How the thickness of a hydrogen-capped film with (11-20) faces can be chosen to give Ge (P6_3/mmc) a required ionisation energy

The task is to find the thickness of a hydrogen-capped film with (11-20) faces at which Ge (P6_3/mmc) has an ionisation energy of 5.0 eV, allowing a deviation of 0.1 eV. To do so, we perform calculations with PBEsol in GPAW. Only the settings 4, 6, 8 and 10 Å are available for the calculations.

At 10 Å, the calculated value is 4.5 eV.
With the first run at an end of the range and its result too low, the remaining candidates lie on one side. 8 Å is run next and gives 4.6 eV.
The last step went in the right direction but not far enough, so we go further, to 6 Å. This gives 5.0 eV.
With this result the target is met within the tolerance. In total the search required three runs.